## Target density of CaZn4Cu (Cmmm) and the corresponding biaxial strain in the (001) plane

This memo sets out a search for the biaxial strain in the (001) plane giving CaZn4Cu (Cmmm) a density of 6.02 g/cm³ within 0.01 g/cm³, using PET-MAD-S 1.6 calculations in UPET. Only the settings -0.75, 0, +0.75 and +1.5 % are available for calculation.

A first calculation at 0 % yields 6.14 g/cm³. It is known that stretching a crystal usually lowers its density. As the present value is too high, the next run uses +1.5 %, which returns 6.02 g/cm³. That is close enough to the target, and the search stops at this point.